Find one of 10 crystals that contain copper whose shear modulus is 54 GPa, within 1 GPa. You compute the candidates one after another using EAM in LAMMPS. The table below lists the mean nearest-neighbour distance of each candidate, taken from earlier calculations.

```
candidate,structure,mean nearest-neighbour distance (Å)
FeCu3,Cu3Au type,2.5646
Co2CuAg,P2/m,2.6248
Ni3Cu5,Cm,2.5137
CuAg,WC type,2.7377
CoNiCu2,P2/c,2.5086
Cu3Au2,C2/m,2.5898
Al5Cu,Pmmm,2.7509
Co2Cu4PdPt,P4mm,2.5474
Co2NiCu,R3m,2.5001
CuPtMo2,Pmm2,2.7306
```

Earlier results for crystals that contain copper show that a larger mean nearest-neighbour distance mostly goes with a lower shear modulus. We use this to choose the next candidate.

The first candidate is CuAg, and its shear modulus comes out as 33 GPa.

Too low, so you choose FeCu3, whose mean nearest-neighbour distance is smaller at 2.5646 Å. The calculation gives 40 GPa.

The result lies below the target. You move to a smaller mean nearest-neighbour distance and pick Co2NiCu (2.5001 Å), which yields 68 GPa.

Joining the last two results by a straight line, you expect the target at a mean nearest-neighbour distance of about 2.5324 Å. You pick Co2Cu4PdPt, at 2.5474 Å, and get 47 GPa.

A straight line through the two latest results reaches the target at a mean nearest-neighbour distance of about 2.5316 Å. The best match left is Ni3Cu5 (2.5137 Å), and it yields 60 GPa.

None of the untried candidates has a mean nearest-neighbour distance between 2.5137 Å and 2.5474 Å, the range that the results and the search rule point to. The search therefore ends without a match after five runs. The closest value comes from Ni3Cu5: 60 GPa.